The aim is to find the thickness of a film with (0001) faces at which MgTiO3 (R-3) has a mean nearest-neighbour distance of 1.866 Å, within 0.003 Å. The runs use r2SCAN in the unnamed plane-wave code. Runs can be made at 4.7, 9.4, 14 and 18.7 Å only.

At 4.7 Å, the first result is 1.810 Å.

A result that is too low at an extreme setting leaves settings on one side only. The search therefore continued with 14 Å. This run gave 1.867 Å.

The result lies within the tolerance. No further runs were needed.